Which of 11 crystals of space group Immm that contain germanium has a shear modulus of 40.42 GPa, to within 4.00 GPa? The shear modulus is calculated with MACE-MPA-0 in MACE, one candidate at a time. Each candidate has a known formation energy from earlier calculations. They are as follows.

| candidate | formation energy (eV/atom) |
|---|---|
| ZrTiGe2O8 | -2.510 |
| HfSi2GeO8 | -2.655 |
| Si2GeSnO8 | -2.197 |
| TiSi2GeO8 | -2.593 |
| GePb2Se2S | -0.416 |
| Hf2GeSnO8 | -2.705 |
| TiTaGe2 | -0.293 |
| CoNi2Ge6 | -0.169 |
| Si3GeSn4O16 | -2.070 |
| Ti2GeSnO8 | -2.469 |
| HfGeSn2O8 | -2.228 |

In earlier results for crystals of space group Immm that contain germanium, the shear modulus was mostly lower where the formation energy was higher. This rule, limited to crystals of space group Immm that contain germanium, informs the selection.

1. The first candidate is TiTaGe2, with a shear modulus of 62.74 GPa.
2. Too high. The next candidate should have a higher formation energy, so CoNi2Ge6 (-0.169 eV/atom) is tried. It gives 38.80 GPa.

Having found the crystal that meets the target, the search stops after two runs.